The biaxial strain in the (10-10) plane is adjusted until the density of CaAuAs (P6_3/mmc) lies within 0.020 g/cm³ of 8.015 g/cm³. Each run uses PBEsol as implemented in VASP 6.6.1. Each calculation must use one of the settings -1, 0, +1 and +2 %. Settings outside this list are not available.

The initial setting is 0 %. It gives 7.913 g/cm³. It is known that stretching a crystal usually lowers its density. With the current value too low, this fixes the side on which the next setting lies. The run at -1 % gave 8.017 g/cm³. The target was 8.015 g/cm³, and this result lies within the tolerance. The search therefore ends.